## Share of As replaced by P required for a target lattice parameter a in Hg2GeSnAs4 (I-4)

The target is a lattice parameter a of 6.016 Å for Hg2GeSnAs4 (I-4), within 0.040 Å, and the setting to be found is the share of As replaced by P. All runs use MACE-MPA-0+D3(BJ) in MACE 0.3.16. Only the settings 0, 50, 75 and 100 % can be used for the calculations.

We start at 100 %, which gives 5.783 Å. The starting setting sat at the edge of what is available, and the value it produced is too low. That leaves only settings on one side. Running 75 % next gives 5.856 Å. From the last two runs, a linear estimate places the target near 20 %. The run at 0 %, the nearest available setting, gives 6.126 Å. A straight line through the last two runs reaches the target at about 31 %. The nearest available setting is 50 %, which gives 5.929 Å. Since 0 % and 50 % are adjacent settings and their results enclose 6.016 Å without meeting the tolerance, no setting satisfies the search. The nearest result, 5.929 Å, belongs to 50 %. Linear interpolation between the two results suggests about 28 % for 6.016 Å.